The aim here is to find the pressure for which InAuPd2 (Heusler) has a mean nearest-neighbour distance of 2.726 Å, to within 0.002 Å. Calculations were carried out with SIESTA 5.4.2 at the LDA level. Runs are available at 0, 2.5, 5 and 10 GPa and at no other settings.

Starting at 2.5 GPa, we obtain 2.736 Å.

Because pressure usually brings the atoms closer together, a result that is too high points towards 5 GPa. The calculation at that setting gives 2.725 Å.

This meets the target within the tolerance, and the search is therefore complete.